We look for the biaxial strain in the (100) plane at which the electronic permittivity of SiGe3O8 (Cmmm) reaches 4.28 within 0.01, and answer this with PBE calculations in VASP. The available settings are 0, +0.5, +1 and +1.5 %, and no others.

The first run, at 0 %, gives 4.23. A first result below the target at the outermost setting leaves only one direction open. The search therefore turns to +1 % and finds 4.33. A linear estimate from the last two runs places the target near +0.50 %. We run at +0.5 %, the closest setting available, and obtain 4.28. The value falls within the tolerance, and the search concludes here.